The biaxial strain in the (0001) plane is sought at which the density of states near the Fermi level of HfWSiC (R3m) comes to 0.56 states/eV per atom, within 0.01 states/eV per atom. The density of states near the Fermi level is calculated with PBEsol in SIESTA. Restriction: the setting is limited to -3, -2, -1 and 0 %.

Starting at 0 %: 0.42 states/eV per atom.

The starting setting was at one end of the range, and it fell short. Hence only settings on the opposite side are left, and −2 % is tried next, giving 0.56 states/eV per atom.

The target is 0.56 states/eV per atom, and this result is within the tolerance. Total: two runs.